The question for this entry: which of 15 crystals that contain tellurium has a band gap of 5.1 eV, within 0.1 eV? We calculate the band gap with DD-RSH-CAM in VASP, one candidate at a time. Keep in mind that the geometries were taken from an HSE06 relaxation done beforehand.

Below is the mean atomic mass of each candidate, known before the search starts.

| candidate | structure | mean atomic mass (u) |
|---|---|---|
| NbAg3Te3Se | R3m | 109.8 |
| ZnTe | wurtzite | 96.5 |
| Zn2TeSe | P-4m2 | 84.3 |
| AlGaCu2Te4 | I-4 | 91.8 |
| SrMnTeO6 | P312 | 40.7 |
| ZnTe | P6_422 | 96.5 |
| MgCdTe2 | P-4m2 | 98.0 |
| Mg2Cd3Te5 | I-4m2 | 102.4 |
| MgTe | wurtzite | 76.0 |
| AgInTe2 | I-42d | 119.5 |
| TeO2 | P4_12_12 | 53.2 |
| LaAuTe2 | Pnnm | 147.8 |
| Al5Sb3Te3 | Pmm2 | 80.3 |
| Mg2TeS | Cm | 52.1 |
| NbAg3Te3Se | Ima2 | 109.8 |

For crystals that contain tellurium, earlier results show a band gap that is mostly smaller where the mean atomic mass is higher. We let this guide which candidate to try.

1. Our first calculation is for Mg2TeS: 3.3 eV.
2. Since we fell short, we look for a lower mean atomic mass. SrMnTeO6, at 40.7 u, gives 5.1 eV.

This is within the tolerance, so the search ends with this crystal after two runs.